To establish the strain along [001] under uniaxial stress at which the minimum direct gap of WBi2O6 (Aea2) equaled 1.83 eV to within 0.01 eV, a series of PBEsol calculations was run in CP2K. Only the settings -1.6, -0.8, 0, +0.8 and +1.6 % were available for the calculations.

The search began at 0 %, which gave 1.89 eV. With the value above the target and only one run available, the direction was unknown. A second run at -1.6 % gave 1.78 eV. A linear estimate from the last two runs placed the target near -0.87 %. The run at -0.8 %, the closest available setting, yielded 1.84 eV. This met the target of 1.83 eV within the tolerance, completing the search after three runs.